Calculations with UPET at the PET-OMat-S level are used to find the biaxial strain in the (111) plane at which CoGe (P2_13) has a density of 8.57 g/cm³ ± 0.01 g/cm³. Runs exist for -0.75, 0, +0.75 and +1.5 % only. Other settings are not covered.

At −0.75 %, the first calculation yields 8.83 g/cm³.

The current value is too high. Since stretching a crystal usually lowers its density, the next setting is 0 %, which gives 8.74 g/cm³.

The last two runs, joined by a straight line, give an estimate of +1.42 %. At +1.5 %, the nearest setting available, the result is 8.57 g/cm³.

With 8.57 g/cm³ at +1.5 %, the target of 8.57 g/cm³ is met after three runs.